We have 11 crystals that contain scandium. We want one with a band gap of 0.82 eV, give or take 0.10 eV. Each candidate is calculated separately with PBEsol in Quantum ESPRESSO.

We already know the formation energy for every candidate from earlier calculations. Here they are.

```json
[
  {"candidate": "YScN2", "structure": "P4/nmm", "formation energy (eV/atom)": -1.9296},
  {"candidate": "ScInNiO4", "structure": "I4mm", "formation energy (eV/atom)": -1.6890},
  {"candidate": "YScV2Si4S4", "structure": "I4mm", "formation energy (eV/atom)": -0.9332},
  {"candidate": "YScBN3", "structure": "Imm2", "formation energy (eV/atom)": -0.9492},
  {"candidate": "ScTi3C4", "structure": "Cmmm", "formation energy (eV/atom)": -0.7464},
  {"candidate": "ScAl2CNO", "structure": "R-3m", "formation energy (eV/atom)": -1.6689},
  {"candidate": "Ba2ScSnO6", "structure": "Fm-3m", "formation energy (eV/atom)": -2.6039},
  {"candidate": "Sc4Al2GaInN8", "structure": "Cmmm", "formation energy (eV/atom)": -1.2959},
  {"candidate": "Sr2ScNbO6", "structure": "Pmm2", "formation energy (eV/atom)": -3.1762},
  {"candidate": "ScAl2GaO6", "structure": "P-3m1", "formation energy (eV/atom)": -2.9043},
  {"candidate": "NaScO2", "structure": "I4_1/amd", "formation energy (eV/atom)": -2.8419}
]
```

The formation energy is a good guide here. For crystals that contain scandium, earlier results show that a higher formation energy mostly means a smaller band gap. We choose candidates with this in mind. We start with ScTi3C4. The calculation gives 0.00 eV. The value lies below the target. The next candidate should have a lower formation energy. YScBN3 has −0.9492 eV/atom, and it gives 0.78 eV. This crystal fits. The search is over.